Which of 10 crystals of space group P2/m has a formation energy of −1.846 eV/atom, within 0.080 eV/atom? We calculated the formation energy with PBE in CP2K, one candidate at a time. Values of the volume per atom from earlier calculations are collected for all candidates in the following table.

| candidate | volume per atom (Å³) |
|---|---|
| ReMoTe2C2 | 17.993 |
| TaSbO5 | 14.356 |
| ZrNb3 | 19.162 |
| HfPd2PtGe2 | 16.738 |
| ScNb3 | 19.175 |
| NaLiSc2F8 | 12.185 |
| HfVMo2 | 16.397 |
| Nb2S5 | 24.682 |
| HfNb3 | 19.086 |
| TiNb3 | 17.864 |

Earlier results for crystals of space group P2/m show that those with a larger volume per atom mostly have a higher formation energy. This trend was used to guide the choice among the candidates.

For TiNb3, the first candidate, the calculation yields 0.006 eV/atom.

The value lies above the target. The next candidate, NaLiSc2F8, has a smaller volume per atom of 12.185 Å³ and gives −3.500 eV/atom.

Linear estimation from the two most recent results points to a volume per atom of about 14.864 Å³. Among the remaining crystals, TaSbO5, with 14.356 Å³, is closest and gave −1.841 eV/atom.

This agrees with the target of −1.846 eV/atom within the tolerance, so this crystal is the one sought, identified after three runs.